For Zr3HfC4 (C2/m) we are looking for the biaxial strain in the (010) plane that gives an in-plane stress of 9.1 GPa, with a tolerance of 1.0 GPa. The calculations use RPBE in SIESTA. Keep in mind that runs are possible only at -3, -1.5, +1.5 and +3 %, and at no other setting.

First we try −1.5 %. The result is −7.8 GPa. Here the physics tells us where to go: more stretching needs more tensile stress. Our value is too low, so we step to +1.5 % and get 6.9 GPa.

The direction was right, the step was too small. So we continue to +3 % and get 13.1 GPa. We end up with +1.5 % and +3 %, two neighbouring settings whose results bracket 9.1 GPa without either falling within the tolerance. The closer one is +1.5 %, at 6.9 GPa. A straight line between them crosses the target at about +2.0 %.

Every run mentioned so far appears in the table below, earliest first.

```
strain (%),in-plane stress (GPa)
-1.5,-7.8
1.5,6.9
3,13.1
```